Problem: which of 13 chlorine-doped crystals has a substitution energy of 3.70 eV, within 0.20 eV? We calculate the substitution energy one candidate at a time, with LDA in VASP.

The table lists the distance to the site's neighbours of each candidate. These values come from earlier calculations.

| candidate | crystal structure | defect | mean distance to neighbours (Å) |
|---|---|---|---|
| Mg4Se3S | R3m | Cl-doped, cell of 32 atoms | 2.61 |
| ZrHfTi2O8 | Cmm2 | Cl-doped, cell of 24 atoms | 2.45 |
| VO2 | P4_2/mnm | Cl-doped, cell of 24 atoms | 2.30 |
| Ta2O5 | Cmmm | Cl-doped, cell of 28 atoms | 2.44 |
| PdTeSe | P3m1 | Cl-doped, cell of 27 atoms | 2.59 |
| ZnCdSeS | R3m | Cl-doped, cell of 28 atoms | 2.62 |
| Ba2SrSn3O9 | P-3m1 | Cl-doped, cell of 30 atoms | 2.51 |
| WMo3N4 | P-6m2 | Cl-doped, cell of 32 atoms | 2.31 |
| MgSiO3 | C2/m | Cl-doped, cell of 30 atoms | 2.32 |
| Zn4SeS3 | P3m1 | Cl-doped, cell of 32 atoms | 2.52 |
| Y4P2S3 | P-6m2 | Cl-doped, cell of 27 atoms | 2.67 |
| MgZnCd4Se6 | Pm | Cl-doped, cell of 24 atoms | 2.70 |
| TaNbCN | R3m | Cl-doped, cell of 28 atoms | 2.53 |

Earlier results give us a guide for chlorine-doped crystals. In them, the distance to the site's neighbours and the substitution energy mostly move in opposite directions. So a larger distance to the site's neighbours points to a lower substitution energy.

The first candidate is Cl-doped MgSiO3. Its substitution energy comes out as 6.31 eV.

This is too high. So we choose a crystal with a larger distance to the site's neighbours: Cl-doped Zn4SeS3, with 2.52 Å. It gives 1.66 eV.

We draw a straight line through the last two results. It reaches the target near a distance to the site's neighbours of 2.43 Å. The closest candidate left is Cl-doped Ta2O5 (2.44 Å), which gives 3.52 eV.

The value matches the target within the tolerance. This crystal is the one sought, found after three runs.